### Electron affinity among single layers that contain sulfur

Which of these 15 single layers that contain sulfur has an electron affinity of 5.13 eV, within 0.07 eV? Each candidate is calculated in turn, with PBE in GPAW. The geometries come from an earlier relaxation with PBEsol. Earlier calculations give the band gap of each candidate:

```
candidate    band gap (eV)
Li3Ga2InS6            2.49
Hf4Se3S5              0.73
GaInS2                2.11
CdBiS2Cl              1.31
Sn4TeSe4S3            0.72
HfTeS                 0.22
HfSn3Se3S5            0.44
AlGaP2S6              1.46
ZrPtSn2S8             1.08
NbHgSeS2              1.38
ZrHf2TiS8             0.60
InS                   1.98
ZrHfS6                1.06
As2Se2S               1.52
Zr2Hf2Se5S3           0.55
```

For single layers that contain sulfur, a larger band gap mostly goes with a smaller electron affinity. We use this to pick the next candidate. Sn4TeSe4S3 is calculated first. It gives 5.21 eV. Since the result is too high, the next candidate has a larger band gap. This is ZrHfS6, with 1.06 eV. Its result: 4.85 eV. Linear estimate from the last two results: a band gap of about 0.80 eV. The nearest remaining candidate is Hf4Se3S5 (0.73 eV). Result: 5.10 eV. This is the crystal that was sought.